The aim was to find the thickness of a film with (001) faces for which the mean nearest-neighbour distance of TiN (rock salt) equals 2.0316 Å within 0.0010 Å. All runs used PBEsol in VASP 6.6.1. Calculations are available only at the following settings: 4.2, 8.4, 12.6 and 16.8 Å.

The search started at 12.6 Å with a result of 2.0571 Å. This is too high, and since the direction of change is not yet known, a second run was made at 8.4 Å. It gives 2.0357 Å. The last step went in the right direction but not far enough, so the next run was made further on, at 4.2 Å. It gives 2.0322 Å. This lies within the tolerance of the target value, and the search therefore stops here.

The calculations described above are listed in the following table in the order in which they were performed.

| thickness (Å) | mean nearest-neighbour distance (Å) |
|---|---|
| 12.6 | 2.0571 |
| 8.4 | 2.0357 |
| 4.2 | 2.0322 |